### Finding a crystal with a chosen defect formation energy among tellurium vacancies in crystals that contain selenium

The target is a defect formation energy of 1.6 eV, within 0.1 eV. The candidates are 12 tellurium vacancies in crystals that contain selenium. One candidate at a time is calculated with SevenNet-l3i5 in SevenNet. Earlier calculations provide the maximum shift of a host atom for all candidates. The table gives them.

\begin{tabular}{lrrr}
\hline
candidate & crystal structure & defect & max. shift of a host atom (Å) \\
\hline
Sn3Te2Se & P-3m1 & Te vacancy, cell of 23 atoms & 0.206 \\
Zn3TeSeS & P3m1 & Te vacancy, cell of 23 atoms & 0.772 \\
Zn3Te2Se & Cmc2\_1 & Te vacancy (site 2 of 2), cell of 23 atoms & 1.294 \\
MgZnTeSe & P3m1 & Te vacancy, cell of 35 atoms & 0.593 \\
Na2Li2TeSe & R3m & Te vacancy, cell of 23 atoms & 0.628 \\
ScSbTe2Se & – & Te vacancy (next to 3 Sc), sheet, cell of 34 atoms & 0.383 \\
Cd4Te3Se & R3m & Te vacancy, −3\% biaxial strain in the (111) plane, cell of 31 atoms & 0.982 \\
Cd3TeSeS & P3m1 & Te vacancy (site 2 of 2), cell of 35 atoms & 0.753 \\
Sc2Te2Se & – & Te vacancy, sheet, cell of 34 atoms & 0.294 \\
Mg4TeSeS2 & P3m1 & Te vacancy, cell of 31 atoms & 0.376 \\
Sb4Te5Se & Cm & Te vacancy (site 5 of 5), cell of 29 atoms & 0.178 \\
BiSbTe2Se & – & Te vacancy (site 3 of 4), sheet, cell of 19 atoms & 0.224 \\
\hline
\end{tabular}

For tellurium vacancies in crystals that contain selenium, the maximum shift of a host atom and the defect formation energy tend to rise together. A larger maximum shift of a host atom usually means a higher defect formation energy. The search uses this pattern.

1. Candidate one is the Te vacancy in Mg4TeSeS2. The calculated value is 2.6 eV.
2. This is above the target. The next candidate should have a smaller maximum shift of a host atom. The choice is the Te vacancy in Sb4Te5Se (0.178 Å), which gives 0.9 eV.
3. The last two results, joined by a straight line, suggest a maximum shift of a host atom of about 0.260 Å. Among those left, the Te vacancy in Sc2Te2Se (0.294 Å) is closest, and it gives 1.5 eV.

This result meets the target of 1.6 eV. The search ends with this crystal.